At which biaxial strain in the (001) plane does the volume per atom of GeO2 (C222_1) come to 16.398 Å³, within 0.050 Å³? Calculations with PET-MAD-S 1.6 in UPET answer the question. For this question, the data set offers runs at -2, -1, 0, +1 and +2 % and nowhere else.

Starting at 0 %, the calculation gives 16.136 Å³. So far the result is too low. Because stretching a crystal usually gives it more volume, the next run uses +2 % and obtains 16.688 Å³. A straight line through the last two runs reaches the target at about +0.9 %. The nearest available setting is +1 %, which gives 16.402 Å³. This value falls within the tolerance of the target, so the search ends here after three runs.